# Finding the strain along [100] under uniaxial stress at which TaWO4 (P-42_1m) reaches a target volume per atom

Target: a volume per atom of 11.468 Å³ ± 0.010 Å³ for TaWO4 (P-42_1m). Runs with r2SCAN in VASP vary the strain along [100] under uniaxial stress until the target is met. Runs are possible only at -3, -1.5, 0, +1.5 and +3 %.

At +3 %, the first result is 11.588 Å³. Because stretching a crystal usually gives it more volume, a value that is too high calls for a step toward +1.5 %. That run yields 11.561 Å³.

A linear estimate places the target at about -3.7 %. Since -3 % is the nearest available setting, the next run uses it and gives 11.445 Å³. The last two runs, joined by a straight line, point to about -2.1 %. The next run, at -1.5 %, the nearest available setting, gives 11.496 Å³. -3 % and -1.5 % sit next to each other in the list of settings. Their results enclose 11.468 Å³, but each misses it by more than the tolerance. The search stops here with -3 % as the closest, at 11.445 Å³. A straight line between the two points crosses the target near -2.3 %.